Using PBEsol in the unnamed plane-wave code, I looked for the biaxial strain in the (110) plane at which the mean nearest-neighbour distance of Al2Au (antifluorite) equals 2.589 Å to within 0.001 Å. The settings available to me were limited to -0.8, 0, +0.8 and +1.6 %.

I began with 0 %, which gives 2.599 Å. So far the value was too high. It is well established that stretching a crystal usually moves its atoms apart, so the next setting to try was −0.8 %, and it gave 2.589 Å. That result lies within the tolerance, so two runs were all it took.